Finding a crystal with a set Debye temperature among crystals that contain aluminium

Runs with SevenNet-0 in SevenNet 0.13.0 are used to find a crystal with a Debye temperature of 173.94 K, within 10.00 K. There are 12 crystals that contain aluminium to choose from, and they are calculated one at a time.

Previous calculations provide the mean nearest-neighbour distance of all candidates. The table below lists them.

| candidate | mean nearest-neighbour distance (Å) |
|---|---|
| Hf5AlSiC3 (R3m) | 2.397 |
| Al2Se2S (Cm) | 2.342 |
| AlGa3In2As6 (P3m1) | 2.524 |
| AlCuAg (half-Heusler) | 2.572 |
| Hf3NbAl12 (Im-3m) | 2.862 |
| Al6SbAs4P (Cm) | 2.451 |
| Al3InP4 (P-43m) | 2.415 |
| Al8NiCuIr2 (C222) | 2.538 |
| Ta3NbAl12 (Im-3m) | 2.825 |
| LuAlGa2O6 (R3) | 1.948 |
| Al5GaAs2N4 (P31m) | 1.995 |
| Na2LiAlF6 (Fm-3m) | 2.019 |

Among crystals that contain aluminium, a larger mean nearest-neighbour distance mostly goes with a lower Debye temperature. The search uses this to pick candidates. The first run is for Al2Se2S. It gives 266.48 K. The result is too high. So the search turns to a larger mean nearest-neighbour distance. The choice is AlCuAg, at 2.572 Å. Its result is 178.83 K. The target of 173.94 K is reached within the tolerance. This crystal is the answer, found after two runs.